The task is to find the strain along [0001] under uniaxial stress at which the mean nearest-neighbour distance of CdZnS2 (P3m1) reaches 2.3660 Å, within 0.0009 Å. This is determined by calculations with PBEsol in VASP. Calculations are available only at the following settings: -3.6, -2.4, -1.2 and 0 %.

The search starts at 0 %, with a result of 2.3733 Å. Given that the present value is too high and that stretching a crystal usually moves its atoms apart, the appropriate next setting is -1.2 %. It gives 2.3683 Å. The change was in the right direction but too small. A run further on, at -3.6 %, yields 2.3606 Å. A straight line through the last two points meets the target at about -1.9 %, so the next run is at -2.4 %, the nearest available setting. It gives 2.3640 Å. The target of 2.3660 Å falls between the results for -2.4 % and -1.2 %, which are neighbouring settings, but neither result is within the tolerance. No available setting meets the target. The nearest result is 2.3640 Å, from -2.4 %. A straight line between the two results gives 2.3660 Å at about -1.8 %.